The aim is to find the biaxial strain in the (010) plane at which the volume per atom of TiSi2 (Fddd) comes to 13.390 Å³, within 0.080 Å³, using PBE calculations in the unnamed plane-wave code. Calculations can be carried out only at the following settings: -3, -1.5, 0, +1.5 and +3 %.

A first run at 0 % yields 14.180 Å³. Because stretching a crystal usually gives it more volume, a value that is too high indicates which side to search next. The choice is −1.5 %, giving 13.793 Å³. Using a straight line through the last two runs, the estimate is about −3.1 %. The nearest setting, −3 %, yields 13.414 Å³. This meets the target of 13.390 Å³ within the tolerance, and no further runs are needed after three runs.